Among 12 crystals of space group I-4m2 that contain selenium, we searched for one with a band gap of 2.262 eV, within 0.090 eV, calculating the band gap with PBEsol in Quantum ESPRESSO for one candidate at a time.

Each candidate is listed below together with its known mean atomic mass.

| candidate | mean atomic mass (u) |
|---|---|
| Cd5Se2S3 | 81.6 |
| ZnCd4Se5 | 91.0 |
| Hg5Te3Se2 | 154.4 |
| Be4CdSe5 | 54.3 |
| ZrHfSe4 | 97.6 |
| Cd2HgSeS2 | 94.8 |
| Hg5TeSe2S2 | 135.3 |
| Cd5Se4S | 91.0 |
| ZrSeO | 62.1 |
| ZnCd2Te2Se | 104.1 |
| MgCd4Se5 | 86.9 |
| Be5SeS4 | 25.2 |

Previous results on crystals of space group I-4m2 that contain selenium showed the mean atomic mass and the band gap mostly moving in opposite directions, those with a higher mean atomic mass having a smaller band gap. This guided the search.

The first candidate was Cd2HgSeS2, with a calculated band gap of 0.227 eV. Since the value fell short of the target, the next candidate was chosen with a lower mean atomic mass. The calculation for Be5SeS4 (25.2 u) yielded 2.643 eV. The result exceeded the target, so a candidate with a higher mean atomic mass was calculated next. For Be4CdSe5, with 54.3 u, the result was 2.223 eV. The search among crystals ended here, as this candidate matched the target within the tolerance.